### Selecting a candidate by transverse speed of sound from crystals of four elements

To find which of 16 crystals of four elements reaches a transverse speed of sound of 3.224 km/s (within 0.070 km/s), candidates were run one by one with MACE-MPA-0 in MACE.

Each candidate's mean atomic mass is available beforehand, as listed here.

\begin{tabular}{lr}
\hline
candidate & mean atomic mass (u) \\
\hline
Al4CdCuO8 (F-43m) & 29.4 \\
Ba3Zr2SnO9 (P-3m1) & 57.1 \\
Sr2TiIrS6 (I4/m) & 60.8 \\
Lu2ScTaO7 (Ama2) & 62.5 \\
ZrSi3Ge2N8 (C2/m) & 30.9 \\
LaSc2TiO6 (R3) & 37.3 \\
CoNiSi2Ge2 (R-3m) & 53.2 \\
LaCd2SbO6 (R-3) & 58.1 \\
CuAgAsS3 (Cc) & 57.1 \\
Na8TiSn3O12 (C2) & 32.5 \\
YPbPS (P4/mmm) & 89.8 \\
TiNbCN (Pmm2) & 41.7 \\
TaWSi2Ge2 (P4mm) & 94.4 \\
Al3GaIn2N6 (Cm) & 38.7 \\
LuInSi2O7 (C2) & 41.6 \\
Ga7InAs3P5 (Cm) & 61.4 \\
\hline
\end{tabular}

Earlier results for crystals of four elements show that those with a higher mean atomic mass mostly have a lower transverse speed of sound. This guides the choice of candidates. The first candidate is Ba3Zr2SnO9, and its transverse speed of sound comes out as 3.653 km/s. Too high. Moving to a higher mean atomic mass, the next candidate is Lu2ScTaO7 (62.5 u), which gives 3.233 km/s. The crystal meets the requirement, so no further candidates are checked. Total: two runs.